I search for the share of Si replaced by Ge that gives PdSi (Pnma) a mean nearest-neighbour distance of 2.440 Å, within 0.003 Å. The runs use PBEsol in VASP. I can run the calculations at 0, 25, 50, 75 and 100 % and at no other settings.

I start at 100 % and get 2.484 Å. The first run was made at an extreme of the available settings, and the value obtained was too high. Only the settings on one side therefore remain, and 75 % is taken next. It gives 2.470 Å. The linear estimate from the last two runs puts the target at about 21 %. At 25 %, the closest setting I can use, the value is 2.440 Å. That is within the tolerance, and the search stops here.